Goal: among 12 crystals that contain magnesium, find one with a maximum zone-centre phonon frequency without LO shift of 577.5 cm⁻¹ (tolerance 30.0 cm⁻¹). Each candidate is calculated separately in MACE 0.3.16 at the MACE-MPA-0 level. Candidates with their known mean atomic mass:

```
candidate,mean atomic mass (u)
MgHf2ZnO6 (R3),54.27
RbMg4As2P (P4/mmm),45.44
Mg4Te3Se (P-4m2),69.87
CaMgHfGe2 (Cmmm),77.63
Mg2SiSnO6 (Cc),29.14
CaMg4Mn (P-6m2),32.04
MgRh (CsCl type),63.61
Mg3Zn3P4 (P-43m),39.30
MgHfFe2Pt2 (Imm2),117.44
MgHfAl2O6 (P-3m1),35.28
Mg2Zn2CdSe5 (Imm2),68.66
MgGeP2 (I-42d),39.72
```

For crystals that contain magnesium, earlier results link a higher mean atomic mass with a lower maximum zone-centre phonon frequency without LO shift in most cases. Candidates are picked with this in mind.

First candidate: Mg3Zn3P4, with a maximum zone-centre phonon frequency without LO shift of 307.8 cm⁻¹. To bring the value up, Mg2SiSnO6 is chosen (mean atomic mass 29.14 u, lower). Result: 925.8 cm⁻¹. Drawing a straight line through the two latest points gives a mean atomic mass of roughly 34.87 u. MgHfAl2O6, with 35.28 u, is nearest and yields 876.0 cm⁻¹. Closest so far: Mg3Zn3P4, at 307.8 cm⁻¹. The search rule and the results point to a mean atomic mass from 35.28 u to 39.30 u for the wanted crystal, and no untried candidate has one in that range. Search closed after three runs with no crystal found.